The question is which of these 9 crystals that contain arsenic has a Fermi velocity of 4.24 ×10⁵ m/s, within 0.06 ×10⁵ m/s. The Fermi velocity is calculated with PBE+D3(BJ) in VASP, one candidate at a time.

Earlier calculations give the volume per atom for every candidate, listed below.

| candidate | structure | volume per atom (Å³) |
|---|---|---|
| InBAsN | Cm | 17.074 |
| InAuAsI | P3m1 | 29.400 |
| InAuAsBr | P3m1 | 30.207 |
| GePbAs2 | P3m1 | 29.765 |
| InAs | NiAs type | 23.108 |
| InAuAsCl | P3m1 | 29.159 |
| BaGeAs2 | P3m1 | 33.125 |
| NbAsI | P3m1 | 22.917 |
| TaAsI | P3m1 | 23.256 |

Earlier results for crystals that contain arsenic show that those with a larger volume per atom mostly have a lower Fermi velocity. That guides the choice of the next candidate.

Starting with InAuAsBr, the calculated Fermi velocity is 3.43 ×10⁵ m/s.

Since the value falls short, a candidate with a smaller volume per atom comes next. That is InAuAsCl (29.159 Å³), which gives 4.03 ×10⁵ m/s.

The result is below the target, so I moved to a crystal with a smaller volume per atom, namely TaAsI at 23.256 Å³. It gives 4.20 ×10⁵ m/s.

The value is acceptably close to 4.24 ×10⁵ m/s, which makes this crystal the answer.